The search seeks, among 9 crystals of space group R3m, one with a density of 3.317 g/cm³ to within 0.200 g/cm³, calculating each candidate in turn with SevenNet-l3i5 in SevenNet.

The mean atomic mass of each candidate is already known:

| candidate | mean atomic mass (u) |
|---|---|
| ZnHgTeSe | 118 |
| TiCrCN | 31 |
| Al4Sb2AsP | 57 |
| Ca3SiO5 | 25 |
| Hf4CrCN4 | 83 |
| In2AsP | 84 |
| Mg3ScGaO6 | 26 |
| Mn2ZnCdTe4 | 100 |
| HfTiCN | 63 |

Among crystals of space group R3m, a higher mean atomic mass has mostly gone with a higher density in earlier results. The choice of candidates follows this rule. Calculation begins with TiCrCN, whose density is 5.540 g/cm³. To lower the result, Ca3SiO5, with a lower mean atomic mass of 25 u, is calculated next: 3.003 g/cm³. A straight line through the last two results puts the target at a mean atomic mass of about 26 u. Of those left, Mg3ScGaO6 comes nearest (26 u) and gives 3.610 g/cm³. No untried candidate has a mean atomic mass between 25 u and 26 u, the interval in which the sought crystal is expected to lie according to the results so far and the rule guiding the search. The search therefore closed with Mg3ScGaO6 as the closest case, at 3.610 g/cm³.